**A search among crystals of space group Pmm2 for a chosen mean nearest-neighbour distance**

I searched 12 crystals of space group Pmm2 for a mean nearest-neighbour distance of 2.406 Å, allowing 0.030 Å. The calculations were made with PBE in GPAW 26.7.0, one candidate after another. Each candidate's mean atomic mass, known in advance, is given below:

```
candidate,mean atomic mass (u)
Al3AsP2,36.30
ZnSiSbP,61.55
ZrHf2MoO8,56.01
Ge7Sn,78.39
ZrNi6Mo,67.42
GePb3Te2SeS,132.56
TiAl,37.42
AlGaSbP,62.36
Si11Ge,31.80
VSiSnC,52.44
Cu2AuPdSn4,113.17
Ta3VSi4,88.27
```

The search was guided by a trend seen in earlier results for crystals of space group Pmm2, namely that a higher mean atomic mass mostly comes with a larger mean nearest-neighbour distance.

1. The first calculation, for Si11Ge, gave 2.374 Å.
2. To bring the value up, the next crystal needed a higher mean atomic mass. I took Al3AsP2, with 36.30 u, and the result was 2.404 Å.

This is the crystal sought. The search took two runs in total.